Candidates come from a set of 14 crystals of space group Pm that contain sulfur, and Stillinger-Weber calculations in LAMMPS give the shear modulus of each in turn until one reaches 20.43 GPa, within 0.80 GPa.

Earlier calculations provide the following values of the mean nearest-neighbour distance for the candidates.

```
candidate       mean nearest-neighbour distance (Å)
Zn3Cd3Te2Se2S2                               2.4889
Cd2Hg6Te6SeS                                 2.6845
Zn4Cd4TeSe3S4                                2.4588
Zn7CdTe4Se2S2                                2.5052
ZnCd2HgSe2S2                                 2.4909
ZnCd3SeS3                                    2.4555
Zn7CdTeSe3S4                                 2.4158
Zn2CdHgSe2S2                                 2.4370
Zn3HgSeS3                                    2.3997
Zn2Hg2TeSeS2                                 2.4499
Zn6Cd2TeSeS6                                 2.4005
ZnHg3SeS3                                    2.4610
Zn2Hg4Te3Se2S                                2.5680
Hg4Se3S                                      2.5856
```

The choice follows a trend in earlier results for crystals of space group Pm that contain sulfur: where the mean nearest-neighbour distance is larger, the shear modulus is mostly lower. For the first candidate, ZnHg3SeS3, the calculation yields a shear modulus of 25.46 GPa. Too high, so we turn to Zn7CdTe4Se2S2, whose mean nearest-neighbour distance of 2.5052 Å is larger. It gives 32.13 GPa. The result for Zn7CdTe4Se2S2 increases the distance to the target, against expectation from its mean nearest-neighbour distance. The search proceeds with other candidates. Since the value is too high, the next choice is Cd2Hg6Te6SeS, with a larger mean nearest-neighbour distance of 2.6845 Å. The calculation returns 16.50 GPa. To bring the result up toward the target, we choose a smaller mean nearest-neighbour distance: Hg4Se3S with 2.5856 Å, giving 20.02 GPa. This crystal matches the target of 20.43 GPa, so no further candidate is needed.